# Searching crystals that contain zinc for a target maximum zone-centre phonon frequency without LO shift

We search among 10 crystals that contain zinc for one with a maximum zone-centre phonon frequency without LO shift of 375.8 cm⁻¹ within 20.0 cm⁻¹, computing one candidate at a time with LDA in VASP.

The following table gives the known mean atomic mass of each candidate:

```
candidate,structure,mean atomic mass (u)
ZnSiN2,R3m,30.37
TmZn,CsCl type,117.16
MgZn2O3,P3m1,33.84
ZnO,rock salt,40.69
Mg5ZnO6,P-3m1,23.57
KZnF3,cubic perovskite,32.29
ZnAl2,CdI2 type,39.78
MgZnSe2,P3m1,61.91
Mg2ZnCdO4,P4/mmm,36.30
LiZnP,half-Heusler,34.43
```

Among crystals that contain zinc, a higher mean atomic mass has mostly gone together with a lower maximum zone-centre phonon frequency without LO shift in earlier results, and the search makes use of this.

For MgZn2O3, the first candidate, we obtain a maximum zone-centre phonon frequency without LO shift of 604.6 cm⁻¹.

Since the result is too high, we go to a higher mean atomic mass: MgZnSe2, at 61.91 u, gives 300.8 cm⁻¹.

To raise the result, we pick ZnO, whose mean atomic mass is lower at 40.69 u. The calculation gives 249.5 cm⁻¹.

The rule of thumb fails for ZnO, so more than the mean atomic mass matters here. We go on with the search. To raise the result, we pick LiZnP, whose mean atomic mass is lower at 34.43 u. The calculation gives 386.2 cm⁻¹.

The target is met by LiZnP, with 386.2 cm⁻¹. In total we use four runs.